Calculations with PBE in VASP were used to determine at which pressure the lattice parameter c of VO (I4/mmm) came to 4.244 Å, within 0.003 Å. The calculations were restricted to the settings 0, 2, 4 and 8 GPa, and no other values were accessible.

The first run, at 2 GPa, gave 4.250 Å. At this stage the result was too high. It is known that pressure usually shortens the lattice parameters, so the search moved to 8 GPa. There the value was 4.210 Å. The results at 2 GPa and 8 GPa bracketed the target, and a run at 4 GPa, between them, gave 4.236 Å. The target of 4.244 Å lay between the results for 2 GPa and 4 GPa, which were neighbouring settings, but neither result was within the tolerance. The closer of the two was 2 GPa, with 4.250 Å. A straight line between the two results reached the target at about 2.9 GPa.